## Crystals of three elements: screening by Young's modulus

Target: a Young's modulus of 276 GPa ± 10 GPa, sought among 10 crystals of three elements. Each candidate is a separate PET-OMAD-S calculation in UPET 0.3.1.

Earlier calculations give the following values of mean nearest-neighbour distance for the candidates:

| candidate | mean nearest-neighbour distance (Å) |
|---|---|
| Cu4I3Br (P-43m) | 2.50 |
| HfTa3Si4 (Pm) | 2.52 |
| HfWC (P3m1) | 2.17 |
| GaAlN2 (Cm) | 1.91 |
| NaLi3Te2 (Pn-3m) | 2.91 |
| TlAgTe (Pnma) | 2.94 |
| ZrTa2N3 (P-3m1) | 2.19 |
| BeHgS2 (P-4m2) | 2.23 |
| Zr4NbN5 (R-3m) | 2.25 |
| Ag6SiSb (Pmm2) | 2.83 |

Earlier work on crystals of three elements suggests that their mean nearest-neighbour distances and Young's moduli mostly move in opposite directions, a larger mean nearest-neighbour distance going with a lower Young's modulus. That guided the selection here.

First candidate: HfTa3Si4, 230 GPa. As the result falls short of the target, the next candidate has a smaller mean nearest-neighbour distance. Cu4I3Br (2.50 Å) yields 42 GPa. The result for Cu4I3Br moved away from the target, against the rule of thumb, so mean nearest-neighbour distance does not decide the matter on its own. The search continues. To bring the value up, a candidate with a smaller mean nearest-neighbour distance is needed. HfWC, whose mean nearest-neighbour distance is 2.17 Å, gives 266 GPa. The search ends with this crystal, whose result is within the tolerance.